At what pressure does the minimum optical phonon frequency of SiO2 (P3_121) come to 122 cm⁻¹, within 1 cm⁻¹? To find out, calculations were run with PBEsol in VASP 6.6.1. Calculations are available only at the settings 0, 2, 4 and 8 GPa.

The initial run is made at 4 GPa and gives 141 cm⁻¹.

Since the result is too high and its dependence on the setting is not yet known, a second calculation is made at 2 GPa, giving 130 cm⁻¹.

From the last two runs, a linear estimate puts the target at roughly 0.5 GPa. At 0 GPa, the nearest setting available, the result is 122 cm⁻¹.

The result at 0 GPa, 122 cm⁻¹, agrees with 122 cm⁻¹ within the tolerance, and the search stops after three runs.